We look for the strain along [001] under uniaxial stress at which the uniaxial stress of AlIn3Cu4O8 (P2/m) reaches 1.11 GPa, within 0.20 GPa, using r2SCAN in VASP. Any run has to use one of -1, -0.5, +0.5 and +1 %.

First, at +1 %: 2.54 GPa. The value so far is too high. Since more stretching needs more tensile stress, the next run uses +0.5 %, which gives 1.25 GPa. That is close enough to the target of 1.11 GPa, and the search stops here.